Calculations with PBEsol, performed in VASP 6.6.1, were used to establish at which share of Al replaced by Ga the mean nearest-neighbour distance of AlN (wurtzite) came to 1.903 Å within a tolerance of 0.003 Å. Only the settings 0, 25, 50, 75 and 100 % were accessible to the calculations.

A first calculation was carried out at 0 % and gave 1.891 Å.

Since the first run already lay at an end of the range and fell below the target, the remaining choices lay on a single side. The search moved to 50 %, where the result was 1.905 Å. This value satisfied the tolerance set for the target, and the search finished after two runs in total.